Which of 8 crystals of space group C2/m has a volume per atom of 15.138 Å³, within 0.400 Å³? We calculate the volume per atom with MACE-MPA-0 in MACE 0.3.16, one candidate at a time. For every candidate the mean atomic mass is already known. The table gives it.

```
candidate   mean atomic mass (u)
WSiGe                       94.9
Ti2TaNbO8                   41.5
Zr6C5                       55.2
Sc3Al2N5                    25.9
GeSnTe2                    111.6
Al4Ir3                      97.8
InAg7O4                     77.8
Mg6ZnSnSe8                  60.1
```

Earlier calculations on crystals of space group C2/m reveal a trend: the crystals with a higher mean atomic mass mostly show a larger volume per atom as well. The search follows this trend. A first calculation, for Mg6ZnSnSe8, returns 21.641 Å³. Since the result exceeds the target, the next candidate has a lower mean atomic mass. We take Ti2TaNbO8 (41.5 u) and find 11.484 Å³. A linear estimate from the last two results places the target near a mean atomic mass of 48.2 u. We take Zr6C5, the closest of those left at 55.2 u, and obtain 14.374 Å³. This search does not reach its target of 15.138 Å³. After three runs, the results and the guiding rule confine the mean atomic mass of the wanted crystal to values between 55.2 u and 60.1 u, a range that no untried candidate occupies. The value nearest to it is 14.374 Å³, obtained for Zr6C5.